### Which biaxial strain in the (110) plane gives HfC (rock salt) the desired maximum zone-centre phonon frequency without LO shift

We ask at which biaxial strain in the (110) plane the maximum zone-centre phonon frequency without LO shift of HfC (rock salt) reaches 531 cm⁻¹, within 5 cm⁻¹. PBE calculations in GPAW answer this. Calculations are available only at -3, -1.5, 0, +1.5 and +3 %.

A first run at 0 % yields 434 cm⁻¹.

The result is too low. To find the direction, we run at −3 % and obtain 528 cm⁻¹.

The result lies within the tolerance. The search ends after two runs.